# A target Fermi velocity among crystals of space group P3m1

Among 11 crystals of space group P3m1, the aim is to find one with a Fermi velocity of 10.62 ×10⁵ m/s, within 0.30 ×10⁵ m/s, by calculating the Fermi velocity with RPBE in SIESTA for one candidate after another.

The table below summarises the mean nearest-neighbour distance of the candidates, known from earlier calculations.

```
candidate  mean nearest-neighbour distance (Å)
CdGeN2                                  1.9796
TiWN                                    2.1098
InNiCu                                  2.6072
CuAg2Sn                                 2.8378
ZrHfCN                                  2.3192
TiWC                                    2.1337
TiMoN                                   2.1012
TiCrN                                   2.0112
InCuAg2                                 2.8530
AlCuAg2                                 2.7037
InCuAu                                  2.7694
```

Since earlier results for crystals of space group P3m1 show a larger mean nearest-neighbour distance mostly going with a higher Fermi velocity, the candidates are chosen accordingly. To begin with, TiWN is calculated and yields 5.14 ×10⁵ m/s. With the result below the target, AlCuAg2 is chosen for its larger mean nearest-neighbour distance of 2.7037 Å. It gives 10.42 ×10⁵ m/s. The crystal thus meets the target within the tolerance, and the search ended.